In this exercise, the biaxial strain in the (001) plane is varied until the minimum direct gap of HfO2 (P2_1/c) equals 4.05 eV within 0.01 eV. The values are calculated with PBEsol using VASP. Runs may be carried out at -3, -1.5, 0, +1.5 and +3 %, and at no other settings.

The calculation at +3 %, our starting point, gives 3.92 eV. The first run was placed at one end of the range of settings, and its result came out too low. Only settings on one side are left to try, so the search moves to +1.5 %, which gives 3.98 eV.

From a linear estimate based on the last two runs, the target should be reached at about -0.2 %. The run at 0 %, the nearest possible setting, gives 4.02 eV. A straight line through the last two runs reaches the target at about -1.1 %. The nearest available setting is -1.5 %, which gives 4.05 eV. The result is within the tolerance, so the target of 4.05 eV is met and no further runs are needed.

The runs described above are collected in the following table, in the order in which they were carried out.

| strain (%) | minimum direct gap (eV) |
|---|---|
| 3 | 3.92 |
| 1.5 | 3.98 |
| 0 | 4.02 |
| -1.5 | 4.05 |